We require the biaxial strain in its plane that brings the electron affinity of GaSe (single layer) to 3.731 eV (tolerance 0.020 eV). Runs were made with VASP 6.6.1 at the r2SCAN level. The settings that can be calculated are 0, +0.75, +1.5 and +2.25 %. Values in between cannot be run.

We began at 0 %, which gives 3.583 eV.

The initial run was made at a limit of the range, and its value is below the target. With only one side left to explore, the next run is +1.5 %. The result is 3.884 eV.

A straight line through the last two runs reaches the target at about +0.74 %. The nearest available setting is +0.75 %, which gives 3.734 eV.

The target is met at +0.75 %, with 3.734 eV. The search took three runs.